Screening of crystals that contain carbon for a chosen effective electron mass

The task was to identify, among 11 crystals that contain carbon, a crystal with an effective electron mass of 0.45 mₑ ± 0.02 mₑ. I calculated candidates one by one using r2SCAN in VASP 6.6.1.

From earlier calculations I already have the minimum direct gap for every candidate, as shown in the following table.

| candidate | structure | minimum direct gap (eV) |
|---|---|---|
| Al2TeC | I-42d | 1.07 |
| SnCN2 | R-3m | 1.72 |
| Si4SnC5 | Cm | 1.69 |
| SnCO4 | R-3m | 2.39 |
| LiInC | P6_3/mmc | 0.35 |
| Si5Ge2SnC4 | R3 | 0.96 |
| Rb2CO3 | P6_3/mcm | 4.50 |
| CsLuC2O6 | C2/c | 5.25 |
| HfTi2SiC4 | P3m1 | 1.18 |
| Si3CO8 | Fmm2 | 6.04 |
| Mg2C3 | Pnnm | 2.98 |

To choose among the candidates, I rely on earlier results for crystals that contain carbon, which show that those with a larger minimum direct gap mostly have a larger effective electron mass.

I started with Si3CO8 and obtained 0.63 mₑ.

The result is above the target. Next came Rb2CO3, with a smaller minimum direct gap of 4.50 eV, which gave 0.50 mₑ.

Since the value exceeds the target, I took SnCO4, whose minimum direct gap is smaller at 2.39 eV. The result was 0.53 mₑ.

Against the rule of thumb, SnCO4 moved away from the target. Since the minimum direct gap does not decide everything, I carried on. To bring the value down, I picked SnCN2, with a smaller minimum direct gap (1.72 eV), and got 0.45 mₑ.

This is the crystal the search was meant to find, and no further candidates need checking.